This workflow searches 10 crystals that contain phosphorus for one whose minimum direct gap equals 0.854 eV to within 0.060 eV, calculating candidates one after another with LDA in VASP.

As a starting point, the workflow draws on earlier calculations of the volume per atom, listed here for every candidate.

\begin{tabular}{lr}
\hline
candidate & volume per atom (Å³) \\
\hline
CsBa2PBr2 (P-6m2) & 36.66 \\
Ga7InP8 (P3m1) & 20.24 \\
CuPN2 (I-42d) & 9.25 \\
IrPS (Pmn2\_1) & 15.28 \\
AlIn2As2P (Cm) & 24.77 \\
ZnGeP2 (I-42d) & 19.27 \\
SbPO5 (C2/c) & 12.26 \\
KGe3P3 (Pmc2\_1) & 23.97 \\
In3AsP2 (P6\_3mc) & 25.66 \\
Li2PCl5 (I4/m) & 19.14 \\
\hline
\end{tabular}

Earlier results for crystals that contain phosphorus indicate that a larger volume per atom mostly goes with a smaller minimum direct gap, and the workflow uses this to choose among the candidates.

Beginning with IrPS, the workflow obtains a minimum direct gap of 1.560 eV. Since the result lies above the target, a crystal with a larger volume per atom is taken next: Ga7InP8, at 20.24 Å³, which gives 0.837 eV. This crystal is therefore the one the search was looking for, and the search ends after two runs.